Among 10 crystals of four elements, the task is to identify a crystal whose band gap equals 4.8 eV within 0.2 eV. Each candidate in turn is calculated with r2SCAN in VASP.

The following table collects the formation energy of every candidate, taken from earlier calculations.

| candidate | formation energy (eV/atom) |
|---|---|
| BaGeH2O4 (I-42d) | −1.9858 |
| ZnCd3SeS3 (R3m) | −0.8099 |
| Hf2Si3Ge3C2 (R3m) | 0.2039 |
| Mg2ZrSiO6 (R3) | −3.1714 |
| K3NaCuCl6 (R-3m) | −1.7303 |
| AlIn3Sb2P2 (R3m) | −0.2424 |
| ZrTi2NbSi8 (Pm) | −0.5225 |
| Hf2TiNbN4 (Imma) | −1.7715 |
| Na4ZnAsP (R3m) | −0.5339 |
| ZrGe3Sn2O9 (Cmmm) | −1.5845 |

Earlier results suggest a useful rule for crystals of four elements: where the formation energy is higher, the band gap is mostly smaller. The search followed this rule in choosing candidates.

As a starting point, Hf2Si3Ge3C2 is calculated, giving a band gap of 0.0 eV. The value falls short of the target, and the search therefore moves to a lower formation energy. For BaGeH2O4, with a formation energy of −1.9858 eV/atom, the result is 4.9 eV. This value meets the target within the tolerance, so this crystal is the one being looked for.